This section searches 10 crystals of space group R-3m for one whose volume per atom is 14.0 Å³, within 0.4 Å³. Each candidate is calculated separately with PBEsol in VASP 6.6.1. The table below lists each candidate together with its mean atomic mass, which is already known.

| candidate | mean atomic mass (u) |
|---|---|
| Rb3Lu2P3 | 87 |
| LiMg2Au | 63 |
| In3AgO2 | 81 |
| Mn2NF | 36 |
| Li6SeC | 17 |
| Al2Cu5Ag | 60 |
| SnCO4 | 32 |
| MnSe | 67 |
| Co3GeSnS2 | 62 |
| Zr2CN | 52 |

For crystals of space group R-3m, a higher mean atomic mass has in earlier results usually been accompanied by a larger volume per atom. The next candidate was selected accordingly. The first calculation, for Zr2CN, yields a volume per atom of 12.3 Å³. This result is too low, so a crystal with a higher mean atomic mass is taken next: Al2Cu5Ag, with 60 u. It gives 12.8 Å³. From the last two results, a linear estimate gives a mean atomic mass of roughly 79 u. The nearest remaining candidate, In3AgO2, has 81 u and gives 21.1 Å³. By a straight line through the last two points, the target corresponds to a mean atomic mass of about 63 u. LiMg2Au, with 63 u, is the closest of the remaining crystals and gives 18.1 Å³. To lower the result, a candidate with a lower mean atomic mass is selected: Co3GeSnS2 (62 u), giving 14.0 Å³. This crystal is therefore the one sought.